### Matching a wanted transverse speed of sound among crystals of four elements

This section looks for one among 13 crystals of four elements with a transverse speed of sound of 5.365 km/s, within 0.100 km/s. Candidates are calculated one at a time with PET-OMat-S in UPET 0.3.1.

The following table collects known values. It lists the mean nearest-neighbour distance of each candidate, as found in earlier calculations.

```
candidate,mean nearest-neighbour distance (Å)
MnFeNiPt (P4mm),2.560
CoNi2IrSi8 (P4mm),2.345
ScMn2BiO6 (R3),2.044
Mg2SiGeN4 (Pc),1.854
Ni2Ru2SiGe3 (Pm),2.400
AlGaSbN (Pm),2.143
Zr3Hf3AlSn (R-3),2.839
LuFeBi2O6 (R3),2.128
ScAlB2N4 (Pm),1.605
Cs3SbAsCl9 (P3m1),2.802
AlGaIn10N12 (I-42m),2.123
TiTaPtRu (Pmmm),2.744
AlInB6N8 (Cm),1.557
```

Among crystals of four elements, the mean nearest-neighbour distance and the transverse speed of sound mostly move in opposite directions. So a larger mean nearest-neighbour distance points to a lower transverse speed of sound. This guides the next choice.

The first calculation is for ScAlB2N4. Its transverse speed of sound is 4.273 km/s.

This is too low. So the next candidate should have a smaller mean nearest-neighbour distance. It is AlInB6N8, with a mean nearest-neighbour distance of 1.557 Å. It gives 5.366 km/s.

This is the crystal that was looked for. The search ends here.